# Selecting from sulfur-doped crystals by change in volume per atom

The target is a change in volume per atom of 2.35 %, within 0.20 %. The candidates are 15 sulfur-doped crystals. Each is calculated in turn with PET-OMat-S in UPET 0.3.1. Each candidate's distance to the site's neighbours was calculated before. The values are listed here.

| candidate | crystal structure | defect | mean distance to neighbours (Å) |
|---|---|---|---|
| SrHBr | P4/nmm | S-doped, cell of 48 atoms | 3.14 |
| HfTi7N4 | Amm2 | S-doped, cell of 24 atoms | 2.28 |
| Al5Sb2As2P | Cm | S-doped, cell of 30 atoms | 2.50 |
| YSb | rock salt | S-doped, cell of 32 atoms | 3.01 |
| In2TeSe | R-3m | S-doped, cell of 28 atoms | 2.93 |
| CdGeAs2 | I-42d | S-doped, cell of 32 atoms | 2.61 |
| Sr5TeSe4 | I4/m | S-doped, cell of 40 atoms | 3.12 |
| Hf4C3N | R-3m | S-doped, cell of 32 atoms | 2.46 |
| CrW2MoN4 | P-3m1 | S-doped, cell of 32 atoms | 2.30 |
| Mg2SiSnN4 | I-4 | S-doped, cell of 32 atoms | 2.20 |
| HfTiN2 | Pmmm | S-doped, +0.5% biaxial strain in the (100) plane, cell of 32 atoms | 2.42 |
| Li5AgCl6 | P-3m1 | S-doped, cell of 48 atoms | 2.38 |
| TlI | rock salt | S-doped, cell of 32 atoms | 3.07 |
| AlIn2Sb2As | P3m1 | S-doped, cell of 24 atoms | 2.66 |
| SrCuP | P6_3/mmc | S-doped, cell of 24 atoms | 2.51 |

We limit the rule to sulfur-doped crystals. For these, earlier results show that a larger distance to the site's neighbours mostly means a smaller change in volume per atom. The next candidate is chosen accordingly.

We start with S-doped In2TeSe. The result is -0.90 %. The value is too low. We choose S-doped HfTiN2, whose distance to the site's neighbours is smaller, at 2.42 Å. It returns 1.62 %. The last two results define a straight line. It reaches the target at a distance to the site's neighbours of roughly 2.27 Å. The nearest candidate left is S-doped HfTi7N4, at 2.28 Å, which gives 4.05 %. A linear estimate asks for a distance to the site's neighbours of about 2.38 Å. Of the remaining crystals, S-doped Li5AgCl6 is nearest, with 2.38 Å. This gives 1.52 %. The linear estimate from the last two results is a distance to the site's neighbours of about 2.35 Å. The closest remaining candidate is S-doped CrW2MoN4, with 2.30 Å. Its result is 2.37 %. This matches the target of 2.35 %. The crystal sought is found after five runs.